**Finding the thickness of a film with (10-10) faces that gives GaP (wurtzite) a chosen minimum direct gap**

Calculations with PBE0@PBE in GPAW 26.7.0 are used to find at which thickness of a film with (10-10) faces the minimum direct gap of GaP (wurtzite) equals 2.93 eV, within 0.01 eV. All structures used here had previously been relaxed with PBE. Calculations are available only at 6.7, 10.1, 13.5 and 16.8 Å.

At 6.7 Å, the first calculation gives 3.05 eV. At the first setting, which lies at the edge of the range, the value was too high. The search continues on the only side left, with 13.5 Å, and the result is 2.90 eV. With the target between the results at 6.7 Å and 13.5 Å, 10.1 Å is chosen next, between the two. It yields 2.92 eV. Since the value is now within the tolerance, no further runs are needed. The search took three runs in all.